Which of the crystals that contain copper meets a set Young's modulus

Using MACE with MACE-MPA-0, we calculate the Young's modulus of 11 crystals that contain copper one at a time, until one reaches 174 GPa within 7 GPa.

Earlier calculations give the volume per atom of each candidate, listed below.

```
candidate          volume per atom (Å³)
Cs3CuGe4 (Pmmn)                   36.49
LaCuPO (R-3m)                     17.48
GaInCuO4 (Imma)                   11.97
Nb2CuSi2 (Immm)                   14.32
Ba2Cu2O3 (C2/m)                   21.94
Mg2ZnCdCu2O6 (Cm)                 12.83
TiCu2 (P6/mmm)                    13.58
ZrNi4Cu (F-43m)                   12.87
CoCu (P-6m2)                      11.49
Cu3Pd3Sb2 (I-4m2)                 15.67
TiAlCuAg (P4mm)                   15.29
```

Earlier results for crystals that contain copper show that those with a larger volume per atom mostly have a lower Young's modulus. This guides the choice of candidates.

We start with Mg2ZnCdCu2O6, which gives 73 GPa.

With the result too low, we turn to CoCu, which has a smaller volume per atom (11.49 Å³). Result: 170 GPa.

That matches the target of 174 GPa, and the search among crystals stops here.